Using PBEsol in CP2K, I searched for the pressure at which the calculated Fermi velocity of WN (WC type) equals 7.60 ×10⁵ m/s to within 0.01 ×10⁵ m/s. Calculations can be carried out only at the following settings: 0, 4, 8 and 16 GPa.

The first run, at 0 GPa, gave 7.45 ×10⁵ m/s.
My first run, at an end of the range of settings, fell short of the target. With every remaining setting on one side of it, I continued with 8 GPa and obtained 7.60 ×10⁵ m/s.
With this value inside the tolerance, I stopped the search after two runs in total.